The search is for a crystal among 9 crystals of space group C2/m that contain nitrogen whose effective hole mass is 0.40 mₑ, within 0.01 mₑ. Candidates are calculated one at a time with mBJ in VASP 6.6.1. The geometries come from an earlier relaxation with r2SCAN. Earlier calculations give the minimum direct gap of each candidate, as listed below.

```
candidate,minimum direct gap (eV)
Y3Ga4N7,2.70
Y2Sc2AlN5,1.99
Sc2AlGa2N5,2.43
ScGa2In3N6,2.58
Y3Al4N7,2.61
Y3Sc4N7,1.57
Sc5AlN6,1.61
Sc2AlIn2N5,2.47
Sc2AlN3,1.46
```

Previous results for crystals of space group C2/m that contain nitrogen show minimum direct gap and effective hole mass rising mostly together, those with a larger minimum direct gap having a larger effective hole mass. This guides the selection.

First, Y3Ga4N7 is calculated. Its effective hole mass comes out as 0.66 mₑ.

Since the value is too high, Y2Sc2AlN5 is chosen next for its smaller minimum direct gap of 1.99 eV. It yields 0.48 mₑ.

A linear estimate from the last two results places the target near a minimum direct gap of 1.67 eV. The closest remaining candidate is Sc5AlN6, at 1.61 eV, which yields 0.45 mₑ.

This is too high, so a crystal with a smaller minimum direct gap comes next: Sc2AlN3, with a minimum direct gap of 1.46 eV. It gives 0.39 mₑ.

This crystal meets the target, and the search ends after four runs.